Which biaxial strain in the (001) plane gives Na2Zn2SiSe (P4mm) a strain normal to the plane of -2.1 %, within 0.2 %? Runs with PBEsol in GPAW settle it. Calculations can be done at -3, -1.5, +1.5 and +3 % and at no other setting.

A run at -3 % yields 2.2 %. So far the result is too high. Because a crystal that is stretched in a plane usually gets thinner across it, the search moves to +1.5 %, which gives -1.0 %. The last two results, joined by a straight line, hit the target at about +3.0 %. A run at +3 %, the nearest setting, gives -2.0 %. That result is close enough to -2.1 %. The search stops after three runs.